Finding the biaxial strain in the (001) plane that gives Li5GaTeN2 (P4/mmm) a target mean nearest-neighbour distance

For Li5GaTeN2 (P4/mmm), we search for the biaxial strain in the (001) plane that gives a mean nearest-neighbour distance of 2.1045 Å within 0.0009 Å, using PBEsol in VASP 6.6.1. The data set contains runs at -1, -0.5, 0, +0.5 and +1 % only.

We start at -0.5 % and obtain 2.0917 Å. So far the result is too low. Because stretching a crystal usually moves its atoms apart, the next run uses +0.5 % and obtains 2.1006 Å.

The last two runs, joined by a straight line, point to about +0.94 %. The closest available setting, +1 %, gives 2.1050 Å. This lies within the tolerance, so the search stops.

This table collects the runs described so far and keeps their order of execution.

```
strain (%),mean nearest-neighbour distance (Å)
-0.5,2.0917
0.5,2.1006
1,2.1050
```